An energy above the bulk target and a screen of sheets that contain germanium

Here the task is to pick, out of 12 sheets that contain germanium, one whose energy above the bulk is 0.309 J/m², within 0.010 J/m². Each candidate is run separately with MACE-MPA-0+D3(BJ) in MACE.

The table below lists the mean nearest-neighbour distance of each candidate, as known from earlier calculations.

| candidate | form | mean nearest-neighbour distance (Å) |
|---|---|---|
| GePbAs2 | single layer | 2.5815 |
| Y2GeI2 | 3 layers | 2.9823 |
| GeSeS | single layer | 2.4704 |
| GeP | single layer | 2.3610 |
| GeSnSe2S2 | single layer | 2.5213 |
| SiGe5P6 | single layer | 2.3351 |
| GeSnBi4Se8 | 2 layers | 2.8335 |
| Cr2SiGeTe6 | single layer | 2.5552 |
| LaYGeI2 | single layer | 3.0733 |
| Ge2AsP | single layer | 2.3991 |
| InGeTe3 | single layer | 2.6359 |
| Hg2GeO4 | 2 layers | 1.8574 |

The choice is guided by a trend seen in earlier results for sheets that contain germanium: a larger mean nearest-neighbour distance mostly goes with a lower energy above the bulk.

I began with GeSnBi4Se8 and got an energy above the bulk of 0.363 J/m². Too high. Moving to a larger mean nearest-neighbour distance, the next candidate is Y2GeI2 at 2.9823 Å, giving 0.330 J/m². Since the result is above the target, I picked LaYGeI2, with a larger mean nearest-neighbour distance of 3.0733 Å, and got 0.306 J/m². Close enough: this is the crystal that was wanted.